**Finding the share of Mo replaced by Nb that sets the lattice parameter a of MoSiC2 (P3m1)**

The lattice parameter a of MoSiC2 (P3m1) should come to 3.123 Å, give or take 0.001 Å. We vary the share of Mo replaced by Nb and compute the lattice parameter a with PBE in the unnamed code. Calculations exist for 0, 5.56, 11.11 and 25 % and for no other settings.

At 25 %, the first run gives 3.141 Å.

After a first run at the end of the range that came out too high, only one direction is left. 5.56 % gives 3.123 Å. The value is close enough. The search ends after two runs.